Matching a given volume per atom among crystals that contain calcium

The volume per atom of 13 crystals that contain calcium is calculated one candidate at a time, with rev-vdW-DF2 in VASP, until one comes within 0.600 Å³ of 17.408 Å³.

The following table gives the known mean atomic mass of every candidate.

| candidate | structure | mean atomic mass (u) |
|---|---|---|
| Ca2SO | P-4m2 | 32.1 |
| CaZnSn2Se4 | P4mm | 82.3 |
| Ca2MgS3 | Immm | 33.4 |
| Ca2Bi2Se5 | P-3m1 | 99.2 |
| CaSnO2 | P4mm | 47.7 |
| Ca3SiTe | P-6m2 | 55.2 |
| Ca2SnPI3 | P4/mmm | 87.2 |
| CaZnBr4 | P2/m | 70.8 |
| CaH2O2 | P-3m1 | 14.8 |
| CaO | rock salt | 28.0 |
| CaSnI2F2 | P4mm | 75.1 |
| CaCl2 | R-3m | 37.0 |
| CaC2 | I4/mmm | 21.4 |

Among crystals that contain calcium, earlier calculations indicate that those with a higher mean atomic mass generally also have a larger volume per atom, and the selection was made on this basis.

Starting with CaC2, the calculated value is 15.604 Å³. The result lies below the target, so CaO, whose mean atomic mass is higher at 28.0 u, is calculated next. It yields 13.736 Å³. The calculation for CaO moved the result away from the target, in contradiction to the rule of thumb. The mean atomic mass alone does not decide the outcome, and further candidates are calculated. To raise the result, a candidate with a higher mean atomic mass is selected: CaSnO2 (47.7 u), giving 17.518 Å³. This crystal is therefore the one sought.